Dependence of the volume per atom of BiFeO3 (R3c) on biaxial strain in the (10-10) plane

Calculations with PET-OMat-S in UPET are used to find the biaxial strain in the (10-10) plane that gives BiFeO3 (R3c) a volume per atom of 12.637 Å³, with a tolerance of 0.020 Å³. Runs are available at -3, -2, -1 and 0 % and at no intermediate or further settings.

The first run, at 0 %, gives 12.933 Å³. Because stretching a crystal usually gives it more volume, a value that is too high indicates which side to search. The next setting was -1 %, and the result was 12.775 Å³.

From the last two runs, a linear estimate gives roughly -1.9 %. The next run is therefore at -2 %, the nearest possible setting, and gives 12.627 Å³. This meets the target within the tolerance. The search stops here, with three runs made in total.

All runs described above are summarised in the following table in chronological order.

```
strain (%)  volume per atom (Å³)
0                         12.933
-1                        12.775
-2                        12.627
```